At which thickness of a film with (110) faces does the electron affinity of CsCl (CsCl type) reach 1.115 eV, give or take 0.005 eV? Calculations with LDA in GPAW 26.7.0 can answer that. Only 8.4, 11.2, 14 and 16.8 Å are available as settings for the runs.

To begin with, a run at 8.4 Å gives 1.216 eV. The opening run sat at one end of the range of settings, and its value was too high. With only one direction left to explore, we move to 11.2 Å, which produces 1.127 eV. The step was in the right direction but too short, so we go on to 14 Å and get 1.115 eV. With this result inside the tolerance, the search is complete after three runs.